Al2AsP (Pmn2_1): the share of Al replaced by Ga that gives a mean nearest-neighbour distance of 2.374 Å within 0.001 Å is sought. Each run uses PET-OMAD-S in UPET. We can compute at 0, 25, 50, 75 and 100 %, and at no setting in between.

First run at 0 % gives 2.388 Å. Run one sat at the edge of the available settings and came out too high. With one side left to search, 25 % is next. Result: 2.385 Å. Still short of the target. Further on, at 75 %: 2.378 Å. The last step helped but fell short. Going on to 100 % gives 2.374 Å. That meets the target of 2.374 Å within tolerance. Search closed after four runs.

All runs described above are listed below in the order they were made.

| share replaced (%) | mean nearest-neighbour distance (Å) |
|---|---|
| 0 | 2.388 |
| 25 | 2.385 |
| 75 | 2.378 |
| 100 | 2.374 |